Which of 9 crystals that contain tin has a band gap of 0.53 eV, within 0.06 eV? I calculate the band gap one candidate at a time with AM05 in ABINIT 10.8.3. All calculations start from structures relaxed with r2SCAN.

For guidance, here is the mean atomic mass of each candidate, known beforehand.

```
candidate	structure	mean atomic mass (u)
Cs2Sn2IBr4Cl	P4/mmm	99
Ti2SiSnO8	Imm2	31
Zr2SiSnO8	Imm2	38
Rb2SnBr6	Fm-3m	85
Nb6AlSn	Pm-3	88
SiSn	I-4m2	73
GeSn	Amm2	96
WSnO5	Pmc2_1	55
In3Ag2Sn	C2/m	113
```

I rely on a trend from earlier results for crystals that contain tin: those whose mean atomic mass is higher mostly have a band gap that is smaller. The search begins with SiSn, with a band gap of 0.00 eV. Below the target, so the next candidate should have a lower mean atomic mass. WSnO5, at 55 u, gives 0.55 eV. This crystal fits the requirement. Search complete.